**Search over strain along [11-20] under uniaxial stress for a chosen transverse strain of FeNi3 (R-3m)**

Using MACE-MPA-0 in MACE 0.3.16, I searched for the strain along [11-20] under uniaxial stress at which FeNi3 (R-3m) has a transverse strain of 0.3 %, to within 0.1 %. The available runs cover -2, -1, +1 and +2 % and nothing in between.

At +2 % the result is -0.6 %.

With the value too low, I used what is known from physics: a crystal that is stretched in one direction usually shrinks across it. That pointed me to -1 %, and the run gave 0.3 %. That is close enough, so no further runs were needed.